The aim was to find which of 14 crystals that contain magnesium had a formation energy of -2.5596 eV/atom, within 0.0700 eV/atom. The formation energy was calculated with r2SCAN in VASP 6.6.1 for one candidate at a time.

Previously calculated values of the volume per atom for the candidates were as follows.

| candidate | structure | volume per atom (Å³) |
|---|---|---|
| MgCdO2 | P4/nmm | 11.5 |
| MgCd3O4 | Pm | 15.2 |
| Y3Mg3Ag2Au | Amm2 | 23.0 |
| MgAgP | P4/nmm | 17.6 |
| Ca2Mg4Se3S3 | P2/m | 20.8 |
| Mg6Sb3As | R-3m | 27.4 |
| MgSc2Se4 | spinel | 24.9 |
| MgMnTeSe | Pmm2 | 28.9 |
| MgCd3Cu2O6 | P31m | 13.9 |
| Mg2TlCd | F-43m | 23.4 |
| MgSiSbAs | I2_12_12_1 | 26.6 |
| Mg2ZnCdSe2S2 | Cm | 19.4 |
| MgCu5Se3S3 | P3m1 | 19.5 |
| MgZrCdGeO6 | R3 | 11.2 |

Earlier work on crystals that contain magnesium had shown a general tendency for a larger volume per atom to accompany a higher formation energy, and the search followed this tendency.

Starting with Mg6Sb3As, the calculation gave -0.4331 eV/atom.

Being too high, the result led to the choice of MgCdO2, a crystal with a smaller volume per atom of 11.5 Å³, which yielded -2.0456 eV/atom.

As the value exceeded the target, the next candidate was MgZrCdGeO6, whose volume per atom was smaller at 11.2 Å³. The result was -2.5246 eV/atom.

With this result the search was complete, as the crystal met the target.